Using PET-OMat-S in UPET, I searched for the biaxial strain in the (001) plane at which the calculated strain normal to the plane of Si3Ge3N8 (Pm) equals -1.8 % to within 0.2 %. Calculations can be carried out only at the following settings: -2.4, -1.2, +1.2 and +2.4 %.

I started the search at -2.4 %, which gave 1.7 %. Given that a crystal that is stretched in a plane usually gets thinner across it, and that the value so far was too high, the appropriate next setting was +1.2 %. At this setting I found -0.9 %. A straight line through the last two runs reaches the target at about +2.4 %. The nearest available setting is +2.4 %, which gave -1.7 %. With this value inside the tolerance, I stopped the search after three runs in total.

The table below lists all the runs described above in the order in which I carried them out.

```
strain (%)  normal strain (%)
-2.4                      1.7
1.2                      -0.9
2.4                      -1.7
```